### Locating a crystal with a chosen minimum direct gap among crystals that contain scandium

Using HSE06 in VASP 6.6.1, we went through 9 crystals that contain scandium one candidate at a time, looking for one with a minimum direct gap of 1.8 eV, within 0.1 eV. The geometries used throughout were relaxed beforehand with PBE+D3(BJ), a different method from the one used for the properties. For guidance we list the known mean atomic mass of each candidate:

```
candidate  structure  mean atomic mass (u)
ScGaO3          P3m1                  32.5
ScGaS3          P3m1                  42.2
LaScTe3         P3m1                 113.3
ScNbBr2N2       Pmm2                  54.3
ScInO3          P3m1                  41.6
ScB5N6         P-62m                  15.3
ScSbTe2S         R3m                  90.8
ScAlO3          P3m1                  24.0
ScB5N6           R32                  15.3
```

Earlier work on crystals that contain scandium shows that their mean atomic mass and minimum direct gap mostly move in opposite directions: a higher mean atomic mass tends to mean a smaller minimum direct gap. This informs our choice. Calculating ScB5N6 (R32) first, we find a minimum direct gap of 3.8 eV. To bring the result down, we pick a crystal with a higher mean atomic mass, namely ScNbBr2N2 (54.3 u), and obtain 1.8 eV. That result lies within the tolerance, which makes this crystal the one sought. The search took two runs in total.